Which of 12 crystals of space group C2/m has a band gap of 0.796 eV, within 0.100 eV? To answer this, we calculate the band gap of one candidate after another with PBEsol in Quantum ESPRESSO 7.5. The mean nearest-neighbour distance of each candidate is known from earlier calculations and is listed in the following table.

```json
[
  {"candidate": "ZrHfCo4Si4", "mean nearest-neighbour distance (Å)": 2.34},
  {"candidate": "NaCu7O4", "mean nearest-neighbour distance (Å)": 1.85},
  {"candidate": "Te", "mean nearest-neighbour distance (Å)": 3.14},
  {"candidate": "YCO", "mean nearest-neighbour distance (Å)": 1.90},
  {"candidate": "Zr3Ti2NbN6", "mean nearest-neighbour distance (Å)": 2.18},
  {"candidate": "Ta2ZnO6", "mean nearest-neighbour distance (Å)": 1.88},
  {"candidate": "Ca3V2O8", "mean nearest-neighbour distance (Å)": 1.84},
  {"candidate": "Mg2MnB6", "mean nearest-neighbour distance (Å)": 1.94},
  {"candidate": "Li5NbO5", "mean nearest-neighbour distance (Å)": 1.95},
  {"candidate": "LaSc6InN8", "mean nearest-neighbour distance (Å)": 2.21},
  {"candidate": "Mg3ZnS4", "mean nearest-neighbour distance (Å)": 2.55},
  {"candidate": "NaIn2AgS4", "mean nearest-neighbour distance (Å)": 2.65}
]
```

Since earlier results for crystals of space group C2/m show that a larger mean nearest-neighbour distance mostly accompanies a smaller band gap, we let the mean nearest-neighbour distance guide the choice.

For Mg3ZnS4, the first candidate, the band gap is found to be 1.664 eV. Too high a value calls for a larger mean nearest-neighbour distance. The next candidate is NaIn2AgS4, at 2.65 Å, and it yields 0.843 eV. This meets the requirement, and the search is complete after two runs.